The minimum direct gap of SiSn (zinc blende) was to be brought to 2.104 eV, within 0.050 eV, by choice of the thickness of a hydrogen-capped film with (110) faces. The runs used HSE06@PBE in GPAW. These calculations used structures relaxed previously with PBE. Only the settings 4.3, 6.4, 8.6 and 10.7 Å were available for the runs.

The run at 10.7 Å came first and gave 1.687 eV.

After the first run at an extreme setting gave a value that was too low, the search was limited to settings on one side. The result for 6.4 Å was 2.098 eV.

That met the target of 2.104 eV within the tolerance, so the search stopped.